**Setting the mean nearest-neighbour distance of Hf3Nb3C4 (P3m1) with the pressure: a worked example**

In this example we search for a value of the pressure. At that value, the mean nearest-neighbour distance of Hf3Nb3C4 (P3m1) should be 2.1927 Å, give or take 0.0010 Å. We use r2SCAN in VASP 6.6.1 for every run. Keep in mind that only a few settings are available. They are 0, 2.5, 5 and 7.5 GPa.

At 7.5 GPa, the first calculation yields 2.1846 Å. The current value is too low. Here the physics helps, since pressure usually brings the atoms closer together. The next setting is therefore 2.5 GPa. It gives 2.1965 Å. Let us use a straight line through the last two results. It suggests about 4.1 GPa. The closest setting we can run is 5 GPa. The result there is 2.1905 Å. Look at 2.5 GPa and 5 GPa. No other setting lies between them. The target of 2.1927 Å falls between their results. But both results miss the tolerance. So the search ends with 5 GPa as the closest, at 2.1905 Å. Drawing a straight line between the two results gives about 4.1 GPa.